A formation energy of -2.87 eV/atom, within 0.10 eV/atom, is the target. The 9 candidates are crystals of space group P-43m, and each is calculated individually with revPBE in SIESTA 5.4.2.

Earlier calculations give the volume per atom of every candidate. These values are collected in the table below.

| candidate | volume per atom (Å³) |
|---|---|
| Hf3SiO8 | 10.8 |
| Hf3TiO8 | 11.1 |
| Y3AlN4 | 16.5 |
| Cu3AgCl4 | 22.7 |
| AlBi3N4 | 19.1 |
| ZrHf3O8 | 11.4 |
| AlIn3N4 | 14.9 |
| CuAg3Cl4 | 26.5 |
| Hf3SnO8 | 11.5 |

Earlier results for crystals of space group P-43m show that those with a larger volume per atom mostly have a higher formation energy. This guides the choice of candidates. The first candidate is Cu3AgCl4. Its formation energy comes out as -0.45 eV/atom. The result is above the target. The next candidate, Hf3SnO8, has a smaller volume per atom of 11.5 Å³ and gives -2.81 eV/atom. This crystal is therefore the one that was sought.